# The band gap of crystals that contain lithium and the choice of a candidate

Among 8 crystals that contain lithium, one with a band gap of 1.78 eV to within 0.10 eV is sought. Each candidate in turn is calculated with mTASK in VASP. The structures entering these calculations are those obtained earlier by relaxation with PBEsol. For all candidates, the mean atomic mass is known beforehand. It is listed below.

```
candidate              mean atomic mass (u)
Li6SeS2 (I4/mmm)                       20.5
LiO (P6_3/mmc)                         11.5
Li2ZnSiS4 (I-4)                        29.4
LiMgBi (half-Heusler)                  80.1
NaLiO2 (Cmcm)                          15.5
Li2Mg2BiAs (P-4m2)                     57.7
LiNbO3 (C2/m)                          29.6
LiMgAs (half-Heusler)                  35.4
```

The choice of candidates rests on earlier results for crystals that contain lithium: in these, a higher mean atomic mass usually comes with a smaller band gap.

The search starts with LiMgAs, which gives 2.66 eV. This is too high, so a crystal with a higher mean atomic mass comes next: Li2Mg2BiAs, with a mean atomic mass of 57.7 u. It gives 1.75 eV. This meets the target: Li2Mg2BiAs gives 1.75 eV, close enough to 1.78 eV.